### Which of the crystals that contain tin has the band gap I need

This page records a search among 9 crystals that contain tin for a band gap of 1.1 eV (tolerance 0.1 eV). Calculations were done one by one with r2SCAN in the unnamed plane-wave code.

Known mean atomic mass of the candidates:

| candidate | mean atomic mass (u) |
|---|---|
| SnO2 (P2_1/c) | 50 |
| ZrSnO4 (P-4m2) | 46 |
| TaSn (P6_3/mmc) | 150 |
| SnSiO4 (Cmmm) | 35 |
| NaSnF3 (cubic perovskite) | 40 |
| SnS (Cmcm) | 75 |
| HfSn3 (Cu3Au type) | 134 |
| CoSn3 (Fm-3m) | 104 |
| Si3Sn (Fm-3m) | 51 |

For crystals that contain tin, earlier results point to a pattern: a higher mean atomic mass usually comes with a smaller band gap. That is what I went by here. First candidate: SnS, with 0.5 eV. Since the result is below the target, I picked Si3Sn, with a lower mean atomic mass of 51 u. Its result is 0.0 eV. Si3Sn broke the rule of thumb, moving away from the target, so mean atomic mass is only a rough guide. The search continued. To bring the value up I chose NaSnF3, with a lower mean atomic mass (40 u). It gives 1.1 eV. That matches the target of 1.1 eV within the tolerance, so this crystal is the one, found after three runs.